Which share of In replaced by Ga gives InP (rock salt) a density of 5.9 g/cm³, to within 0.1 g/cm³? Runs with r2SCAN in VASP settle the question. You can run the calculation only at 0, 25, 50, 75 and 100 %.

You start at 25 % and obtain 5.6 g/cm³. That is too low, and one run does not show which way to go, so the second run uses 75 %. It gives 5.2 g/cm³. The value moved away from the target. You switch to 0 % on the other side and get 5.8 g/cm³. The value is within the tolerance, and the search ends after three runs.

The table below lists every run described above, in the order in which they were made.

```
share replaced (%)  density (g/cm³)
25                              5.6
75                              5.2
0                               5.8
```